### The longitudinal speed of sound of crystals that contain indium and a search for a target value

We search 10 crystals that contain indium for one with a longitudinal speed of sound of 3.86 km/s. A deviation of up to 0.10 km/s is accepted. Each candidate is calculated in turn with MACE-MPA-0 in MACE. The table below lists the mean atomic mass of each candidate. These values are already known.

```
candidate      structure  mean atomic mass (u)
Ga4In4As5P3         P3m1                    75
La4InTe3          I4/mmm                   132
GaIn5Sb3As3           Cm                   103
GaIn5As5P           P3m1                    87
Mg3InB             Pm-3m                    40
Ga3In2N5            R-3m                    51
YScIn2N4            R-3m                    52
YInN2             P4/mmm                    58
InAlSb2             P3m1                    96
ScAlGa6In4N12         Cm                    47
```

Earlier results for crystals that contain indium show a pattern. Those with a higher mean atomic mass mostly have a lower longitudinal speed of sound. This guides our choice among them. The search begins with YScIn2N4, which gives 5.95 km/s. This result is too high. A crystal with a higher mean atomic mass is tried next. That is GaIn5Sb3As3, with a mean atomic mass of 103 u. It gives 3.64 km/s. A linear estimate from the last two results points to a mean atomic mass of about 98 u. The closest remaining candidate is InAlSb2, with 96 u. Its result is 3.82 km/s. The result lies within the tolerance. So this is the crystal sought.